## Biaxial strain in the (001) plane needed to reach a target band gap in AlInP2 (P-4m2)

The task is to find the biaxial strain in the (001) plane at which AlInP2 (P-4m2) has a band gap of 1.376 eV, to within 0.006 eV. The calculations use PBEsol in VASP 6.6.1. Calculations are available only at the following settings: -1.5, -1, -0.5 and 0 %.

The search starts at 0 %, and the value there is 1.499 eV. The search began at one boundary of the settings, where the value proved too high. Moving to the only side left, it tries -0.5 % and finds 1.459 eV. The last two results, joined by a straight line, reach the target at about -1.54 %. Taking the nearest available setting, -1.5 %, gives 1.372 eV. This is close enough to 1.376 eV to stop, after three runs in total.